The question here is which of 10 crystals of space group I4/mmm reaches a maximum zone-centre phonon frequency without LO shift of 291 cm⁻¹, give or take 20 cm⁻¹. We calculated the maximum zone-centre phonon frequency without LO shift one candidate at a time, using PET-OMAD-S in UPET 0.3.1. For each candidate, the mean nearest-neighbour distance is known from previous calculations:

```
candidate  mean nearest-neighbour distance (Å)
W4Mo3                                   2.7216
ZrAg2                                   2.8665
LaScPb                                  3.1675
HfSi2                                   2.6617
TaGa3                                   2.6706
V3Pt4                                   2.5966
Al6Cu2Ru                                2.4895
ZrTi2C3                                 2.1302
TaAl2Ru                                 2.7157
Ti2VCN2                                 2.0588
```

To pick candidates, we used a trend from earlier results for crystals of space group I4/mmm. There, a larger mean nearest-neighbour distance mostly comes with a lower maximum zone-centre phonon frequency without LO shift. For Ti2VCN2, our first candidate, we get a maximum zone-centre phonon frequency without LO shift of 710 cm⁻¹. Since this is too high, the next candidate should have a larger mean nearest-neighbour distance. We chose W4Mo3 (2.7216 Å) and got 258 cm⁻¹. Following a straight line through the last two points, the target should be at a mean nearest-neighbour distance of roughly 2.6732 Å. TaGa3 (2.6706 Å) is the closest remaining candidate, and it gives 218 cm⁻¹. The result for TaGa3 is further from the target than before, which the rule of thumb did not predict. The mean nearest-neighbour distance is only part of the story, and the search goes on. Since the value is too low, V3Pt4 is chosen next for its smaller mean nearest-neighbour distance, 2.5966 Å. It gives 289 cm⁻¹. So this is the crystal we were looking for.